Among 11 crystals that contain indium, the search is for one with a minimum direct gap of 0.331 eV within 0.080 eV, using rSCAN calculations in VASP, one candidate at a time.

From earlier calculations, the volumes per atom of the candidates are as follows.

```json
[
  {"candidate": "ScInCu2O4", "structure": "P-3m1", "volume per atom (Å³)": 13.2},
  {"candidate": "InAlN2", "structure": "P3m1", "volume per atom (Å³)": 12.9},
  {"candidate": "ScGa2InN4", "structure": "P2/m", "volume per atom (Å³)": 10.7},
  {"candidate": "ScGaInN3", "structure": "P3m1", "volume per atom (Å³)": 11.1},
  {"candidate": "Sc2InN3", "structure": "P-3m1", "volume per atom (Å³)": 11.8},
  {"candidate": "In2AsP", "structure": "P-4m2", "volume per atom (Å³)": 27.1},
  {"candidate": "In3As2P", "structure": "P3m1", "volume per atom (Å³)": 27.5},
  {"candidate": "GaInP2", "structure": "P-4m2", "volume per atom (Å³)": 22.8},
  {"candidate": "GaIn3N4", "structure": "P-43m", "volume per atom (Å³)": 14.5},
  {"candidate": "GaInP2", "structure": "P3m1", "volume per atom (Å³)": 22.9},
  {"candidate": "YSc6InN8", "structure": "C2/m", "volume per atom (Å³)": 12.0}
]
```

Earlier results for crystals that contain indium show that those with a larger volume per atom mostly have a smaller minimum direct gap, and this guides the choice.

A first calculation, for GaInP2 (P-4m2), yields a minimum direct gap of 1.339 eV. The value lies above the target, so the search turns to a larger volume per atom and takes In3As2P, at 27.5 Å³. This gives 0.300 eV. Here the search stops, since this crystal meets the target within the tolerance.